This search looks for the pressure that gives CaTe (rock salt) a change in volume per atom of −12.957 %. The tolerance is 0.400 %. Each run uses LDA in CP2K. Only 2, 4, 6 and 8 GPa can be used. Other settings are not available for runs.

The first run is at 6 GPa. It gives −10.207 %.

The value is too high. With only one run, the right direction is unclear. The second run, at 2 GPa, gives −4.024 %.

The last two runs define a straight line. It meets the target near 7.8 GPa. The run is made at 8 GPa, the nearest setting, and gives −12.680 %.

That is close enough to −12.957 %. No further runs are needed.